Mean nearest-neighbour distance of CdZnS2 (P-4m2) as a function of biaxial strain in the (001) plane

At which biaxial strain in the (001) plane does the mean nearest-neighbour distance of CdZnS2 (P-4m2) equal 2.380 Å, within 0.001 Å? PBEsol calculations in Quantum ESPRESSO 7.5 are used to answer this. Runs are available at -0.5, 0, +0.5 and +1 % and at no intermediate or further settings.

A first run at -0.5 % results in 2.377 Å.

Because stretching a crystal usually moves its atoms apart, a value that is too low indicates which side to search. The next setting was +0.5 %, and the result was 2.383 Å.

A straight line through the last two runs reaches the target at about 0.00 %. The nearest available setting is 0 %, which gives 2.380 Å.

This meets the target within the tolerance. The search stops here, with three runs made in total.

The following table gives every run described above, in the order performed.

```
strain (%)  mean nearest-neighbour distance (Å)
-0.5                                      2.377
0.5                                       2.383
0                                         2.380
```